Here the task is to pick, out of 12 crystals that contain lanthanum, one whose longitudinal speed of sound is 6.564 km/s, within 0.100 km/s. Each candidate is run separately with MACE-MPA-0 in MACE. Here is the mean nearest-neighbour distance for each candidate, taken from earlier calculations:

| candidate | mean nearest-neighbour distance (Å) |
|---|---|
| LaY3Cl12 (P-6) | 2.7979 |
| LaLuScAlO6 (R3) | 2.0427 |
| LaScB2O6 (R-3) | 1.5687 |
| LaLu2AlO6 (Pmn2_1) | 1.9905 |
| La2Te2BrCl (Pmc2_1) | 3.1393 |
| LaTiAlPbO6 (P4_2/mmc) | 2.1001 |
| La2TiPbO6 (R-3) | 2.1246 |
| LaMoGe3 (P6_3/mmc) | 2.7010 |
| LaYAl2O6 (P4/mmm) | 2.0360 |
| LaTa2AlO8 (C2) | 1.9333 |
| LaCdPO (R-3m) | 2.4752 |
| La2Si3N4O3 (P-42_1m) | 1.8232 |

Among crystals that contain lanthanum, a larger mean nearest-neighbour distance mostly goes with a lower longitudinal speed of sound, at least in earlier results. That is a useful guide here.

I began with La2Si3N4O3 and got a longitudinal speed of sound of 7.352 km/s.

To bring the value down, LaTiAlPbO6 is next, as its mean nearest-neighbour distance is larger (2.1001 Å). The result is 6.628 km/s.

With that, the search is over, since this crystal meets the target within tolerance.